Among 13 crystals of space group Cmmm that contain ruthenium, the aim is to find a crystal with a density of states near the Fermi level of 0.29 states/eV per atom, within 0.02 states/eV per atom. Each candidate is calculated in turn, using r2SCAN in the unnamed plane-wave code.

As a starting point, the workflow draws on earlier calculations of the volume per atom, listed here for every candidate.

```
candidate     volume per atom (Å³)
CuRuMo2                     14.079
Al3CuRu2                    13.107
TaRu                        15.726
Al3NiRu2                    12.785
Pd2Ru3Si3Ge2                13.503
Al3PtRu2                    13.473
Al3CoRu2                    12.692
RuWO4                       10.853
Nb2CuRu                     15.340
RuW                         14.778
NbRu                        15.769
TiRuO4                      10.581
Ta2CuRu                     15.300
```

Since, among crystals of space group Cmmm that contain ruthenium, the density of states near the Fermi level has mostly been higher where the volume per atom is larger, the workflow takes this into account when choosing the next candidate.

The first candidate is Ta2CuRu, whose density of states near the Fermi level comes out as 0.64 states/eV per atom. With the last result too high, Al3NiRu2 is chosen next for its smaller volume per atom of 12.785 Å³. Its calculation gives 0.23 states/eV per atom. The linear estimate from the last two results is a volume per atom of about 13.153 Å³. Among those left, Al3CuRu2 lies closest (13.107 Å³) and gives 0.30 states/eV per atom. With this value the crystal meets the requirement, and no further candidates need to be calculated.